Screening crystals that contain tin by minimum direct gap

Which crystal, of 11 crystals that contain tin, reaches a minimum direct gap of 1.2 eV, within 0.2 eV? Candidates are calculated singly with GLLB-SC in GPAW. Structures had been relaxed with PBEsol before these calculations.

The table lists the known mean atomic mass for each candidate.

| candidate | structure | mean atomic mass (u) |
|---|---|---|
| Si3SnO8 | P2/m | 27.58 |
| SnC | P3m1 | 65.36 |
| Si3Ge3Sn2 | Cm | 67.45 |
| ZnSn2F6 | Immm | 46.31 |
| Si4GeSnN8 | Pm | 29.70 |
| SnSiO4 | P2_1/c | 35.13 |
| Ge3Sn2Te3S2 | Cm | 90.22 |
| RbKSn2O3 | R-3m | 58.57 |
| Ti3SnSe8 | P-4 | 74.51 |
| SnSO | P2_13 | 55.59 |
| SnSiO4 | P-42_1m | 35.13 |

Earlier results for crystals that contain tin suggest that a higher mean atomic mass usually comes with a smaller minimum direct gap. The search uses this. The first candidate is SnSiO4 (P2_1/c), with a minimum direct gap of 4.4 eV. The result exceeds the target, so a crystal with a higher mean atomic mass follows. Si3Ge3Sn2, with 67.45 u, gives 0.4 eV. Linear estimate: a mean atomic mass of about 60.99 u. Nearest remaining candidate: RbKSn2O3, at 58.57 u. Result: 2.2 eV. The last two results, joined by a straight line, reach the target at a mean atomic mass of about 63.50 u. Of those left, SnC (65.36 u) is closest. It gives 1.3 eV. A match. Search finished after four runs.